Searching among crystals of space group R3m for a chosen Fermi velocity

We now ask which of 12 crystals of space group R3m has a Fermi velocity of 4.824 ×10⁵ m/s, within 0.100 ×10⁵ m/s. The Fermi velocity is calculated with WC in SIESTA, one candidate at a time. The crystal structures were not relaxed with the same method. That step had already been done with r2SCAN. We already know the mean atomic mass of each crystal, and the table gives these values.

```
candidate  mean atomic mass (u)
FeNi2Pd                   69.91
GePb2C                   124.76
HfMoCN                    75.11
LaLuBiP                  138.46
LaLuBiSb                 161.16
ZrMoCN                    53.30
MoSiC2                    37.01
LaLuBiAs                 149.45
TaNbSiC                   78.49
Nb2AlC                    56.20
TaAlSiC                   62.01
Ta2AlC                   100.22
```

In earlier results for crystals of space group R3m, crystals whose mean atomic mass is higher mostly have a Fermi velocity that is higher. This gives us a reasonable order in which to try the candidates.

The calculation for TaNbSiC comes first and gives 4.961 ×10⁵ m/s.

The result is above the target. We therefore choose a candidate with a lower mean atomic mass, namely HfMoCN at 75.11 u, and obtain 5.212 ×10⁵ m/s.

For HfMoCN, the value went the wrong way, contrary to the rule of thumb. The mean atomic mass evidently does not decide everything, and the search goes on. Since the value is too high, the next candidate should have a lower mean atomic mass. We take TaAlSiC, with 62.01 u, which gives 6.416 ×10⁵ m/s.

With TaAlSiC, the value moved away from the target rather than towards it. The mean atomic mass alone does not settle the question, so the search continues. We are above the target, and a crystal with a lower mean atomic mass comes next: MoSiC2, at 37.01 u. Its result is 3.086 ×10⁵ m/s.

The last two results give a linear estimate. The target should lie at a mean atomic mass of about 50.06 u. Among those left, ZrMoCN is closest at 53.30 u. It yields 4.847 ×10⁵ m/s.

Since this falls within the tolerance, this crystal is the answer, found after five runs.